We look for a crystal among 9 crystals that contain arsenic whose longitudinal speed of sound is 4.29 km/s, to within 0.07 km/s. Candidates are calculated one by one with PET-MAD-S 1.6 in UPET.

Before the search, we already know the mean atomic mass of each candidate, as listed below.

```
candidate,structure,mean atomic mass (u)
NaAsTeSe,R3m,76.1
Ga2InAsN2,P3m1,59.5
B3AsPN,P3m1,25.4
AlGa7Sb4As4,P3m1,81.4
Al5Ga2InSb2As6,Pm,67.6
AlGa5As3P3,Cm,57.8
In5AsP4,R3m,77.3
Sr2AsBr,R-3m,82.5
Ga4SbAs4N,R3m,71.4
```

We rely on a trend seen in earlier results for crystals that contain arsenic. Those with a higher mean atomic mass mostly have a lower longitudinal speed of sound.

Starting with Al5Ga2InSb2As6, we obtain 4.89 km/s. The result lies above the target, so the search moves to a higher mean atomic mass. NaAsTeSe, at 76.1 u, gives 3.35 km/s. The last two results, joined by a straight line, suggest a mean atomic mass of about 70.9 u. Among those left, Ga4SbAs4N (71.4 u) is closest. The result is 4.46 km/s. No candidate was found. Going by the results collected and the rule used to choose candidates, a crystal that meets the target would have a mean atomic mass between 71.4 u and 76.1 u. None of the candidates still untried falls there. The best result, 4.46 km/s, belongs to Ga4SbAs4N.